### Matching a required mean nearest-neighbour distance of GaP (wurtzite) through the strain along [0001] under uniaxial stress

I wanted to know at which strain along [0001] under uniaxial stress the mean nearest-neighbour distance of GaP (wurtzite) would come to 2.369 Å, within 0.001 Å. This was worked out with MACE-MPA-0 calculations in MACE. For this question, the available settings were -2.4, -1.6, -0.8 and 0 %, and each run used one of these values.

I started at 0 %, which gave 2.386 Å. At this point the value was too high. From physics, stretching a crystal usually moves its atoms apart. Following this, −0.8 % was run next and gave 2.385 Å. Moving in the same direction, the next run was made at −2.4 %, further on than before. It gave 2.368 Å. As this was close enough to 2.369 Å, the search was finished.